## Looking through crystals that contain lead for a given maximum zone-centre phonon frequency without LO shift

We want a crystal with a maximum zone-centre phonon frequency without LO shift of 876 cm⁻¹, give or take 30 cm⁻¹, from a set of 8 crystals that contain lead. Each candidate gets its own PBEsol calculation in the unnamed plane-wave code. For reference, the table below gives the volume per atom of the candidates, taken from earlier calculations.

```
candidate,structure,volume per atom (Å³)
Pb6As3P,R-3m,32.2
Pb4Se3S,P-6m2,34.1
Si7PbC8,Pm,11.2
Li2WPbO6,P4/m,12.0
TiPb2O6,C222,23.7
Ti2Pb2O5,P4/mmm,13.6
MgPb2SeS2,P-3m1,23.8
Pb3TeSe2,C2/c,30.1
```

For crystals that contain lead, the volume per atom and the maximum zone-centre phonon frequency without LO shift have mostly moved in opposite directions in earlier results. So we pick candidates with that in mind.

We start with Pb3TeSe2 and get 130 cm⁻¹. The value falls short, so we pick Si7PbC8, with a smaller volume per atom of 11.2 Å³. Its result is 928 cm⁻¹. The linear estimate is a volume per atom of about 12.4 Å³. Li2WPbO6, whose volume per atom is 12.0 Å³, comes nearest and gives 866 cm⁻¹. This is the crystal we were looking for, so the search stops here.